For a set of 14 crystals of four elements, the task is to find one with a minimum direct gap of 5.3 eV, within 0.2 eV. Candidates are calculated one by one with HSE06 in VASP 6.6.1.

The following table gives the known mean atomic mass of each candidate.

| candidate | mean atomic mass (u) |
|---|---|
| AlCd2AuTe4 (I-42m) | 119.9 |
| InB4Sb4P (I-4) | 67.6 |
| Mg2CdSeS2 (Cmc2_1) | 50.7 |
| Mg2GaAuS4 (I-42m) | 55.4 |
| AlCdAgTe3 (Cm) | 105.0 |
| Hf2SiSnO8 (Immm) | 52.6 |
| LiInCd2Se4 (I-42m) | 82.8 |
| BaGe2PbO6 (Fm-3m) | 58.6 |
| BaCaSnO4 (Cmc2_1) | 51.4 |
| La2ScAlO6 (C2/m) | 44.6 |
| La2AlInO6 (R-3) | 51.6 |
| Nb2Co2SiGe (P-4m2) | 67.4 |
| CaZrAl2O6 (R32) | 28.1 |
| ZnAlAsSe (R3m) | 61.6 |

Among crystals of four elements, a higher mean atomic mass has mostly come with a smaller minimum direct gap in earlier results. The search used this to decide which candidate to try. Starting with InB4Sb4P, the calculated minimum direct gap is 1.7 eV. The value lies below the target. The next candidate, CaZrAl2O6, has a lower mean atomic mass of 28.1 u and gives 5.4 eV. The result matches the target of 5.3 eV within the tolerance, so this crystal is the one sought.